Calculations with PBE+D3(BJ), run in VASP 6.6.1, were used to find the biaxial strain in the (0001) plane that brings the density of MoSe2 (P6_3/mmc) to 7.210 g/cm³, allowing a deviation of 0.010 g/cm³. For this question the available runs cover -2.25, -1.5, -0.75 and 0 % only.

A first calculation at −1.5 % returns 7.292 g/cm³. So far the result is too high. It is known that stretching a crystal usually lowers its density, so −0.75 % is the natural next step, and it gives 7.205 g/cm³. The value is close enough to the target of 7.210 g/cm³, which ends the search after two runs.